### Searching point defects in crystals that contain sulfur for a wanted substitution energy

Here is the question. Which of these 8 point defects in crystals that contain sulfur has a substitution energy of -0.672 eV, within 0.060 eV? We calculate the substitution energy one candidate at a time, with rVV10 in the unnamed code. Earlier calculations already give the change in volume per atom for each candidate. The table shows them.

```
candidate  crystal structure                      defect  change in volume (%)
HfS2               CdI2 type  Gd-doped, cell of 27 atoms                  1.08
TiMoSe2S2               P3m1  Cl-doped, cell of 24 atoms                  0.26
Ga8Se5S3                P3m1  Sn-doped, cell of 48 atoms                  1.32
Ge8Se7S                   Pm   I-doped, cell of 32 atoms                  1.08
WS2                 P6_3/mmc  Lu-doped, cell of 24 atoms                  3.28
SnS2                  P6_3mc  Er-doped, cell of 24 atoms                 -0.44
Sb2AsS2                 C2/m  Pb-doped, cell of 30 atoms                  1.88
Sb2S3                   Pnma  Se-doped, cell of 40 atoms                  0.59
```

Earlier results give us a hint for point defects in crystals that contain sulfur. Those with a larger change in volume per atom mostly have a higher substitution energy as well. We let this guide the choice.

The first candidate is I-doped Ge8Se7S. Its substitution energy comes out at 0.563 eV. That is too high. So we want a crystal whose change in volume per atom is smaller. We take Cl-doped TiMoSe2S2, with a change in volume per atom of 0.26 %. It gives -0.647 eV. That is close enough to the target. This crystal is the one, and it took two runs to find.